We search for the pressure that brings the band gap of In2Cu2TeS3 (C2) to 1.261 eV within 0.008 eV, using HSE06 in VASP 6.6.1. The setup permits calculations at 0, 1, 2, 3 and 4 GPa and at no other settings.

A first calculation at 1 GPa returns 1.222 eV. That is too low, and one run does not show which way to go, so the second run uses 0 GPa. It gives 1.177 eV. The linear estimate from the last two runs puts the target near 1.9 GPa. We run the closest setting, 2 GPa, and get 1.244 eV. That moves toward the target but falls short, so we continue to 3 GPa and get 1.285 eV. The available settings do not include one that hits the target. Settings 2 GPa and 3 GPa are adjacent and their results enclose 1.261 eV, but both miss the tolerance. Setting 2 GPa gives the closer value, 1.244 eV. A straight line through the two results crosses the target at about 2.4 GPa.